Calculations with PBEsol in VASP 6.6.1 were used to find the strain along [001] under uniaxial stress that brought the effective hole mass of Si2GeN4 (Pm) to 1.184 mₑ, within 0.005 mₑ. Runs were possible only at -1.6, -0.8, 0, +0.8 and +1.6 %.

First run at 0 %: 1.132 mₑ. Since the value was too low and one run gave no direction, the next run was placed at +0.8 %. Result: 1.181 mₑ. The run at +0.8 % gave 1.181 mₑ, which met the target of 1.184 mₑ. This took two runs.